Dependence of the density of TaVSi2As2 (P4mm) on biaxial strain in the (110) plane

The aim is to find the biaxial strain in the (110) plane at which TaVSi2As2 (P4mm) has a density of 7.94 g/cm³ within 0.02 g/cm³, using HSE06 calculations in the unnamed plane-wave code. Runs are available only at 0, +1.2, +2.4 and +3.6 %.

The first run, at 0 %, gives 8.10 g/cm³. The result so far is too high. Since stretching a crystal usually lowers its density, the next run uses +1.2 %, which gives 7.94 g/cm³. The value falls inside the tolerance, and the search ends here.